At which biaxial strain in the (001) plane does the volume per atom of Ni3PtSi4 (Pm) reach 13.106 Å³, within 0.010 Å³? Calculations with PBE in CP2K answer this. We can compute the crystal only at 0, +0.5, +1 and +1.5 %.

The first run, at 0 %, gives 13.044 Å³.

So far the result is too low, and physics points the way: stretching a crystal usually gives it more volume. The search therefore tries +0.5 % and obtains 13.111 Å³.

This result lies close enough to the target of 13.106 Å³, and the search ends after two runs.